Among 11 crystals of space group Amm2, we look for one whose band gap comes to 0.875 eV, with a tolerance of 0.090 eV. We compute the band gap candidate by candidate, using PBE in ABINIT. The crystal structures come from an earlier relaxation with PBEsol. We already know the mean atomic mass of all candidates, as the following table shows.

\begin{tabular}{lr}
\hline
candidate & mean atomic mass (u) \\
\hline
BaTiO3 & 46.6 \\
Ti2AlCo2Ir & 72.1 \\
RbNbO3 & 45.3 \\
ZrHf2NbO8 & 55.8 \\
Al2GaInAs3P & 61.8 \\
HfTiV2Si8 & 46.1 \\
Li2TaNbO6 & 38.4 \\
ZnHg2PbTe4 & 148.0 \\
TiTaSi4 & 56.9 \\
Al2In2As3P & 67.4 \\
NbPb2SbO6 & 72.5 \\
\hline
\end{tabular}

For crystals of space group Amm2, earlier results link a higher mean atomic mass to a smaller band gap in most cases, and this guides the choice. For the first candidate, RbNbO3, we obtain 2.212 eV. This is above the target, so we pick a crystal with a higher mean atomic mass next: NbPb2SbO6, with a mean atomic mass of 72.5 u. It gives 0.394 eV. Drawing a straight line through the last two points, we find the target at a mean atomic mass of roughly 65.3 u. We choose Al2In2As3P, whose mean atomic mass of 67.4 u lies closest, and obtain 0.883 eV. The result falls within the tolerance, so this is the crystal the search is after.